**Control of volume per atom in ZrNbO4 (P-4m2) by biaxial strain in the (110) plane**

In this example, runs with MACE-MPA-0 in MACE 0.3.16 are made at different settings of biaxial strain in the (110) plane until the volume per atom of ZrNbO4 (P-4m2) lies within 0.01 Å³ of 11.23 Å³. Calculations are available only at the following settings: -1.5, -1, -0.5 and 0 %.

The search starts at 0 %. The result there is 11.31 Å³. So far the value is too high. It is known that stretching a crystal usually gives it more volume. The search therefore moves to -1 %, with the result 11.14 Å³. A straight line through the last two runs reaches the target at about -0.47 %. The nearest available setting is -0.5 %, which gives 11.23 Å³. This meets the target of 11.23 Å³ within the tolerance. The search is complete.

All runs described above are collected in the following table in the order of execution.

| strain (%) | volume per atom (Å³) |
|---|---|
| 0 | 11.31 |
| -1 | 11.14 |
| -0.5 | 11.23 |